# Sb2Te3 (R-3m): setting the lattice parameter a by means of share of Sb replaced by Bi

At which share of Sb replaced by Bi does Sb2Te3 (R-3m) attain a lattice parameter a of 7.534 Å, within a tolerance of 0.008 Å? Calculations with MACE-MPA-0+D3(BJ) in MACE 0.3.16 are used to answer this. Calculations are available only at the following settings: 0, 25, 50, 75 and 100 %.

A first calculation is carried out at 100 %. It gives 7.567 Å.

At the extreme setting used first, the computed value is too high. The remaining settings lie on a single side, and 75 % is taken next. It gives 7.537 Å.

This is sufficiently close to 7.534 Å, and the search concludes at this point.